Screening crystals of two elements by effective electron mass

I looked for a crystal among 11 crystals of two elements with an effective electron mass of 0.36 mₑ within 0.02 mₑ, calculating one candidate at a time with SCAN in VASP. Below is the minimum direct gap of each candidate, taken from earlier calculations.

```
candidate           minimum direct gap (eV)
HfO2 (I4_1/amd)                         5.3
GaP (zinc blende)                       2.2
BAs (zinc blende)                       3.6
BeS2 (Cccm)                             1.5
SiO2 (I4_1/amd)                         7.9
GaN (zinc blende)                       2.0
SnO2 (rutile)                           1.7
SrTe (rock salt)                        2.9
ZrO2 (I4_1/amd)                         4.7
HfO2 (Pca2_1)                           5.1
AlSb (zinc blende)                      1.8
```

Earlier results for crystals of two elements point to a rule that holds for most of them: a larger minimum direct gap goes with a larger effective electron mass. The candidates were picked on that basis. The first candidate is SnO2, with an effective electron mass of 0.21 mₑ. The result is below the target, so I took GaN, with a larger minimum direct gap of 2.0 eV. It gives 0.16 mₑ. Against the rule of thumb, GaN moved the value away from the target. The minimum direct gap evidently does not decide alone. I continued from there. Since the value is too low, the next choice is SrTe, whose minimum direct gap is larger at 2.9 eV. The result is 0.36 mₑ. So this crystal is the one that was wanted, and no further candidates need to be checked.